Determination of the strain along [111] under uniaxial stress at which LaAlO3 (cubic perovskite) attains a prescribed uniaxial stress

The aim is to identify the strain along [111] under uniaxial stress for which the uniaxial stress of LaAlO3 (cubic perovskite) equals -12.2 GPa to within 1.0 GPa. This is addressed by calculations with VASP 6.6.1 at the PBEsol level. The set of settings for which runs are possible is limited to -3, -1.5, +1.5 and +3 %.

The search is started at +1.5 %, which yields 5.5 GPa.

Because more stretching needs more tensile stress, and the current value is too high, the search was moved to -3 %. There, -12.3 GPa was obtained. Since the deviation from -12.2 GPa is within the tolerance, this setting was accepted and the search was terminated after two runs.